Among 10 crystals that contain lead, we look for one with an effective hole mass of 0.59 mₑ, to within 0.07 mₑ. Calculations use PBE in SIESTA, one candidate per run.

The table below lists the band gap for each candidate, taken from earlier calculations.

<table>
<tr><th>candidate</th><th>band gap (eV)</th></tr>
<tr><td>ZrAl2PbO6 (I-42m)</td><td>2.052</td></tr>
<tr><td>ZrHfPb2O6 (I4/m)</td><td>2.192</td></tr>
<tr><td>ZrHf2Pb3O9 (Cmm2)</td><td>2.211</td></tr>
<tr><td>HgPb3Te4 (R3m)</td><td>0.493</td></tr>
<tr><td>PbS2O5 (P2_1/c)</td><td>3.315</td></tr>
<tr><td>Cs2SnPbICl5 (Pmmm)</td><td>1.217</td></tr>
<tr><td>BaSrPb2S4O16 (Pm)</td><td>4.209</td></tr>
<tr><td>PbZrO3 (Amm2)</td><td>2.629</td></tr>
<tr><td>SiGe2PbO8 (P3)</td><td>1.608</td></tr>
<tr><td>NbAlPb2O6 (P4/mmm)</td><td>0.862</td></tr>
</table>

Earlier results for crystals that contain lead point to a trend. A larger band gap mostly comes with a larger effective hole mass, so we pick candidates accordingly. We start with BaSrPb2S4O16. Its effective hole mass comes out as 2.13 mₑ. That result is too high, so a crystal with a smaller band gap comes next: ZrHf2Pb3O9, whose band gap is 2.211 eV. It gives 0.63 mₑ. That matches the target within the tolerance. This crystal is the one we were looking for.